At what biaxial strain in the (010) plane does WMo3N4 (P2/m) have a density of 10.579 g/cm³, within 0.020 g/cm³? This is determined by calculation, using r2SCAN in VASP 6.6.1. Only the settings -1.2, 0, +1.2 and +2.4 % are available for calculation.

At 0 % the result is 10.917 g/cm³.

With the current result too high, the search moves to +2.4 %, because stretching a crystal usually lowers its density. The new value is 10.587 g/cm³. This meets the target of 10.579 g/cm³ within tolerance. The search is complete after two runs.